At what biaxial strain in the (010) plane does TaNb3O8 (Pmmm) reach a mean nearest-neighbour distance of 2.017 Å, within 0.002 Å? I worked it out with PBE calculations in VASP. Runs are only possible at -1, 0, +1 and +2 %, so I'll stick to those.

My first run was at 0 %, which gives 2.028 Å. At this point the value is too high. Since stretching a crystal usually moves its atoms apart, I moved to -1 %, which gave 2.017 Å. -1 % meets the target with 2.017 Å, so I stopped there after two runs.